Which of 11 crystals of space group R3m has a band gap of 0.938 eV, within a tolerance of 0.080 eV? To answer this, the band gap of individual candidates is calculated in turn with optB88-vdW in SIESTA. The calculations were performed on crystal structures that had first been relaxed with PBEsol.

Values of the mean atomic mass, available beforehand for every candidate, are collected in the table below.

```
candidate    mean atomic mass (u)
ZnSiN2                      30.37
YScGaInN4                   46.80
In4As3P                     89.38
LiMgMn3ZnO8                 27.82
TaSiC2                      58.26
LiInH2F2                    26.96
GaIn4As4P                   85.97
Ga4As3P                     66.83
MgGa3InCdO8                 42.05
Al4As3P                     45.46
CdFeSO                      54.08
```

For crystals of space group R3m, previous results suggest that the mean atomic mass and the band gap tend to move in opposite directions: those with a higher mean atomic mass mostly have a smaller band gap. This serves as a guide in the present search.

1. For Al4As3P, the first crystal considered, the band gap comes out as 1.517 eV.
2. This value is too high, so a crystal with a higher mean atomic mass is considered next: TaSiC2, whose mean atomic mass is 58.26 u. It gives 0.000 eV.
3. A linear estimate from the last two results puts the target near a mean atomic mass of 50.35 u. The closest remaining candidate is YScGaInN4 (46.80 u), which yields 0.983 eV.

This crystal is therefore the one that was sought, and the search ends after three runs.